At which pressure does the lattice parameter a of NiPt (P4/mmm) reach 2.686 Å, within 0.002 Å? I answer this with WC calculations in GPAW. My calculations cover 0, 4, 8 and 16 GPa and nothing else.

At 0 GPa, the first result is 2.691 Å. The last result was too high. Since pressure usually shortens the lattice parameters, the target lies toward 8 GPa, and that run gave 2.668 Å. The target lies between the results at 0 GPa and 8 GPa, so I try 4 GPa, which lies between them. It gives 2.679 Å. The closest result I obtained is 2.691 Å, for 0 GPa. It is not within the tolerance of the target. The neighbouring settings 0 GPa and 4 GPa bracket 2.686 Å, and a straight line between their results crosses it at about 1.7 GPa.